The aim was to find the thickness of a film with (10-10) faces at which the net spin moment per atom of CrFeTe2 (P-3m1) reached 1.506 μB, within 0.020 μB. Calculations with PBE in SIESTA 5.4.2 were used. Before these calculations, the structures were relaxed with PBEsol. Runs were possible only at 3.5, 6.9, 10.4 and 13.9 Å.

The first run, at 6.9 Å, gave 1.343 μB. Since the result was too low and the direction was not yet known, a run at 13.9 Å was added. It returned 1.075 μB. The last step went the wrong way, so the next run was at 3.5 Å, on the other side. It gave 1.492 μB. As this lay within the tolerance, the search stopped here, having used three runs.